The question for Mg2GeO4 (spinel) is at which pressure its band gap reaches 3.35 eV, within 0.02 eV. We are answering it with PBEsol calculations in VASP. For now, the set of settings we can run is limited to 0, 3, 6 and 9 GPa.

At 0 GPa, the starting point, the result is 3.23 eV.

A value that is too low from the very end of the range narrows things down to one side. Our next run therefore used 3 GPa, and it returned 3.36 eV.

This is close enough to the target of 3.35 eV, and we stop after two runs.